This section searches 12 crystals that contain tellurium for one with a band gap of 0.56 eV within 0.02 eV. Each candidate's band gap is calculated in turn with TPSS, using VASP 6.6.1. The geometries used here are not relaxed with the same method as the properties. They come from an earlier relaxation with HSE06.

The search is guided by the mean atomic mass, which is already known for all candidates:

```
candidate                 mean atomic mass (u)
ZnHg2PbTe4 (R3m)                         148.0
Al3AgAs2Te2 (P-4m2)                       74.2
Pb8TeSe3S4 (Pm)                          134.4
Al3AgAsPTe2 (I2_12_12_1)                  68.7
Pb4TeSeS2 (P2/m)                         137.4
AgInTe2 (I-42d)                          119.5
Pb8Te3SeS4 (Pm)                          140.5
Al3AgP2Te2 (P-4m2)                        63.2
Pb2TeS (R-3m)                            143.5
Al6Ag2AsP3Te4 (Fmm2)                      66.0
Al6Ag2As3PTe4 (Fmm2)                      71.5
CdCu2SiTe4 (I-42m)                        97.2
```

For crystals that contain tellurium, previous results indicate that the band gap is mostly smaller where the mean atomic mass is higher, and the search makes use of this.

A first calculation, for Al6Ag2As3PTe4, returns 0.85 eV.

With the value above the target, a candidate with a higher mean atomic mass is needed, and AgInTe2 (119.5 u) gives 0.32 eV.

A straight line through the two most recent results gives an estimated mean atomic mass of 97.8 u for the target. CdCu2SiTe4, whose mean atomic mass of 97.2 u is the nearest available, gives 0.54 eV.

This meets the target of 0.56 eV to within tolerance, and the search among the crystals ends.